## Screening films with (11-20) faces by ionisation energy

I searched 10 films with (11-20) faces for an ionisation energy of 6.2 eV, with a tolerance of 0.1 eV, calculating one candidate at a time with r2SCAN in the unnamed plane-wave code.

From earlier calculations I already had the band gap of each candidate:

```
candidate          crystal structure             film  band gap (eV)
La2MgMnO6(11-20)                 R-3            8.2 Å            1.8
MgCd2O3(11-20)                  P3m1            5.2 Å            1.6
Ga2InB2Sb5(11-20)                R3m            8.2 Å            0.4
MgGeN2(11-20)                   P3m1            6.4 Å            1.5
GeSn(11-20)                     P3m1  8.6 Å, H-capped            0.8
Mg4Se3S(11-20)                 P-6m2            8.9 Å            2.9
CdSnO3(11-20)                    R3c            5.5 Å            1.5
AlInP2(11-20)                    R3m            4.0 Å            2.4
MgZnSeS(11-20)                  P3m1           10.1 Å            3.1
InBSbN(11-20)                    R3m            3.6 Å            1.7
```

Among films with (11-20) faces, a larger band gap has mostly gone with a higher ionisation energy in earlier results. I relied on that when picking candidates.

First I calculated AlInP2(11-20) and got 6.0 eV. The value is too low, so Mg4Se3S(11-20) is tried next for its larger band gap of 2.9 eV. It gives 5.7 eV. That result for Mg4Se3S(11-20) goes against the trend, so the band gap alone doesn't decide it. I continued from this point. To bring the value up, MgZnSeS(11-20) is chosen for its larger band gap (3.1 eV). Result: 6.3 eV. That matches 6.2 eV, so this is the crystal I was after, found in three runs.